Among 11 crystals of four elements, we seek one whose mean nearest-neighbour distance is 2.66 Å within 0.01 Å, calculating candidates one by one with PET-OMat-S in UPET 0.3.1.

The table gives the known mean atomic mass of every candidate.

```
candidate            mean atomic mass (u)
Ga3InBAs5 (R3m)                     70.94
MnFe3Co2Pd2 (P4mm)                  69.15
Mg2CdPI3 (P4/mmm)                   81.81
CoNiPtW (Pmmm)                     124.14
La4MnFe3Si4 (P-4m2)                 74.20
Al4Ga2SbAs5 (P3m1)                  61.98
BaTaAl4Au4 (P4mm)                  121.41
Hg8Te3SeS4 (P3m1)                  137.17
Al6Sb3AsP2 (Cm)                     55.34
Mg2ZnHgSe4 (Cm)                     78.81
Ba3Nb2MnO9 (P-3m1)                  53.12
```

Within crystals of four elements, those with a higher mean atomic mass have mostly shown a larger mean nearest-neighbour distance in earlier results, and the selection follows this rule.

1. The search opens with Ba3Nb2MnO9, at 2.20 Å.
2. A value that is too low calls for a higher mean atomic mass, so CoNiPtW, whose mean atomic mass is 124.14 u, is calculated next, giving 2.60 Å.
3. From a linear estimate, the target should correspond to a mean atomic mass of about 134.79 u. Next is Hg8Te3SeS4, whose mean atomic mass of 137.17 u is nearest to that, giving 2.65 Å.

This crystal meets the target of 2.66 Å, so the search ends after three runs.